## Nb4AsP3 (Pmm2): setting the volume per atom by strain along [010] under uniaxial stress

The aim is to find the strain along [010] under uniaxial stress at which the volume per atom of Nb4AsP3 (Pmm2) reaches 16.611 Å³, to within 0.007 Å³. Calculations with SevenNet-l3i5 in SevenNet are used for this. Only the following settings can be calculated: -1.5, -0.75, 0, +0.75 and +1.5 %.

The first run, at -1.5 %, gives 16.579 Å³.
Current value: too low. As stretching a crystal usually gives it more volume, the search turns to 0 %, which returns 16.651 Å³.
A linear estimate from the last two runs puts the target near -0.83 %. The closest setting available, -0.75 %, gives 16.615 Å³.
That meets the target of 16.611 Å³ within the tolerance, and the search stops after three runs.